## Adjusting the pressure to reach a target lattice parameter a in Co3Pt (Cu3Au type)

At which pressure does the lattice parameter a of Co3Pt (Cu3Au type) come to 3.54 Å, within 0.01 Å? This is found out here by a series of calculations with PBEsol, carried out in VASP. For this question, the settings at which runs can be carried out are 0, 5, 10, 15 and 20 GPa, and no others.

To begin with, a calculation is made at 0 GPa. It gives 3.60 Å. A value that is too high has been obtained. As pressure usually shortens the lattice parameters, the next run is made at 10 GPa. This run yields 3.56 Å. A linear estimate from the last two runs puts the target at about 15.0 GPa. Since the nearest setting that can be used is 15 GPa, the next run is made there. It gives 3.54 Å. This is within the tolerance, so the search is complete.

The table below summarises the runs described above, listed in the order in which they were performed.

\begin{tabular}{lr}
\hline
pressure (GPa) & a (Å) \\
\hline
0 & 3.60 \\
10 & 3.56 \\
15 & 3.54 \\
\hline
\end{tabular}